Runs with SevenNet-0 in SevenNet 0.13.0 are used to find a crystal with a Debye temperature of 117 K, within 10 K. There are 9 crystals that contain yttrium to choose from, and they are calculated one at a time. The following table gives the mean atomic mass of each candidate, known beforehand.

| candidate | mean atomic mass (u) |
|---|---|
| LuYO2F2 (R3m) | 55.6 |
| YZrHf2 (Pmm2) | 134.3 |
| LuY2Bi3O9 (P31m) | 74.9 |
| YInN2 (C2/m) | 57.9 |
| Y2TiNiO6 (P2_1/c) | 38.0 |
| YCdPd (P-62m) | 102.6 |
| La2YCu3O6 (C2/m) | 54.4 |
| Y2ScBiO6 (R3) | 52.8 |
| La5YO9 (P3m1) | 61.8 |

Among crystals that contain yttrium, a higher mean atomic mass mostly goes with a lower Debye temperature. The search uses this to pick candidates.

La5YO9 is calculated first. It gives 258 K. The value is above the target. The next candidate should have a higher mean atomic mass. YCdPd has 102.6 u, and it gives 153 K. The target is lower than this. A higher mean atomic mass is needed. YZrHf2, with 134.3 u, yields 123 K. The tolerance is met. The search ends after three runs.